Which of these 11 crystals that contain selenium has a band gap of 0.952 eV, within 0.050 eV? We calculate the band gap with LDA in GPAW, one candidate at a time. Before these calculations, the structures had been relaxed with r2SCAN, which is not the method used for the values here. For every candidate we already know the mean atomic mass, as the following table shows.

```
candidate            mean atomic mass (u)
Zn2Cd2SeS3 (P3m1)                      66
Sr2CaSe3 (P-3m1)                       75
Al3CuAs2Se2 (P-4m2)                    57
MgHg7Se2S6 (P3m1)                     111
Zn6Te5Se (Cmmm)                        92
Ge3Te2Se (C2/m)                        92
Sn6Te5Se (P2/m)                       119
Y2CdSe4 (spinel)                       87
PdSbSe (P2_13)                        102
Zn2SeS (Cm)                            60
InTlSe2 (I4/mcm)                      119
```

We can use what is known about crystals that contain selenium. In earlier results, those with a higher mean atomic mass mostly had a smaller band gap, and we choose the next candidate accordingly.

The first candidate is Zn6Te5Se, and its band gap comes out as 0.000 eV. Too low. We therefore choose Zn2SeS, with a lower mean atomic mass of 60 u, and obtain 1.363 eV. A straight line through the last two results puts the target at a mean atomic mass of about 70 u. Of the candidates left, Zn2Cd2SeS3 comes nearest, with 66 u, and it gives 0.929 eV. The answer is Zn2Cd2SeS3: its 0.929 eV meets the target, and we needed three runs to find it.